At what strain along [0001] under uniaxial stress does SiC (P6_3mc) reach a volume per atom of 10.216 Å³, within 0.020 Å³? To find out, I run calculations with PBEsol in Quantum ESPRESSO. For reference, the settings that can be run are -1.5, 0, +1.5 and +3 %. Values in between cannot be computed directly.

The first run, at 0 %, gives 10.330 Å³. The value so far is too high. Since stretching a crystal usually gives it more volume, the next run moves to −1.5 %, which gives 10.206 Å³. The target of 10.216 Å³ is now met within the tolerance, so the search ends after two runs. Between the runs, an interpolation puts the exact value of 10.216 Å³ at about −1.38 %.